A search was made for the strain along [010] under uniaxial stress at which the transverse strain of TiWO5 (Pmm2) equals −0.34 % to within 0.04 %, using r2SCAN as implemented in VASP 6.6.1. Calculations are available only at -1.6, -0.8, +0.8 and +1.6 %, so the search is confined to these settings.

A first run at −1.6 % produces 0.40 %. Because a crystal that is stretched in one direction usually shrinks across it, a result that is too high points to the side of the range where +0.8 % lies, and the run at that setting gave −0.18 %.

According to a linear estimate from the last two runs, the target lies near +1.46 %. At +1.6 %, the nearest setting available, the calculation yields −0.35 %. This lies within the tolerance, and the search ended there.

All runs mentioned in the preceding account are summarized below in their original order.

<table>
<tr><th>strain (%)</th><th>transverse strain (%)</th></tr>
<tr><td>−1.6</td><td>0.40</td></tr>
<tr><td>0.8</td><td>−0.18</td></tr>
<tr><td>1.6</td><td>−0.35</td></tr>
</table>